Determination of the pressure at which TiCu (P4/nmm) attains a prescribed c-axis product of resistivity and mean free path

It is asked at which pressure the c-axis product of resistivity and mean free path of TiCu (P4/nmm) reaches 15.880 ×10⁻¹⁶ Ω m², within 0.050 ×10⁻¹⁶ Ω m². The question is answered by calculations with r2SCAN in the unnamed plane-wave code. The settings open to calculation are restricted to 0, 1.5, 3, 4.5 and 6 GPa.

The first run, at 6 GPa, gives 15.049 ×10⁻¹⁶ Ω m². The first run was made at the outermost setting available, and the value it gave lies below the target. Only settings on one side therefore remain, and the next run is made at 3 GPa, which gives 15.668 ×10⁻¹⁶ Ω m². From a straight line through the two most recent results, the target is expected at about 2.0 GPa. At 1.5 GPa, the closest setting available, 15.900 ×10⁻¹⁶ Ω m² is obtained. The target of 15.880 ×10⁻¹⁶ Ω m² is reached at 1.5 GPa, where 15.900 ×10⁻¹⁶ Ω m² is found, and the search is concluded after three runs.